Among 14 crystals of four elements, the search looks for one with an energy of the first bright exciton of 6.277 eV, within 0.100 eV. Each candidate is calculated separately with HSE06+BSE in VASP 6.6.1. These calculations start from structures relaxed with another method, HSE06.

Already known for every candidate is the mean atomic mass, listed here:

| candidate | mean atomic mass (u) |
|---|---|
| LiNb2AgO6 (R3) | 40 |
| LiAgB2O4 (I-4) | 25 |
| TiZn2SnO6 (R3) | 39 |
| CaNbNO2 (P4mm) | 36 |
| LiTa2AgO6 (R3) | 57 |
| Zr2TiSnO8 (C222) | 40 |
| Ba2Al3InO8 (P3) | 43 |
| ScInB2O6 (R-3) | 28 |
| HfTiZn2O6 (R3) | 45 |
| Li6PBrO5 (F-43m) | 18 |
| TiZn2GeO6 (R3) | 35 |
| Ca3NbVO8 (Cm) | 30 |
| Li6PIO5 (F-43m) | 22 |
| Sc2GeSnO7 (Cm) | 36 |

Among crystals of four elements, a higher mean atomic mass mostly goes with a lower energy of the first bright exciton, according to earlier results. This guides the choice of candidates. Calculation of TiZn2GeO6 comes first and gives 3.950 eV. With the value too low, Li6PBrO5 follows, with a lower mean atomic mass of 18 u. It yields 6.249 eV. The result is close enough to the target, and the search stops at this crystal.